For SnSb2Te2S2 (R3m), the biaxial strain in the (0001) plane is varied until the mean nearest-neighbour distance lies within 0.002 Å of 2.894 Å. The mean nearest-neighbour distance at each setting is calculated with rev-vdW-DF2 in VASP 6.6.1. Runs are available only at -2.4, -1.2, 0, +1.2 and +2.4 %.

The search starts at 0 %, where the value is 2.871 Å. Because stretching a crystal usually moves its atoms apart, a value that is too low calls for a move toward +1.2 %. That run gives 2.882 Å. A straight line through the last two runs reaches the target at about +2.5 %. The nearest available setting, +2.4 %, gives 2.894 Å. The result matches the target of 2.894 Å within the tolerance, so the search stops after three runs.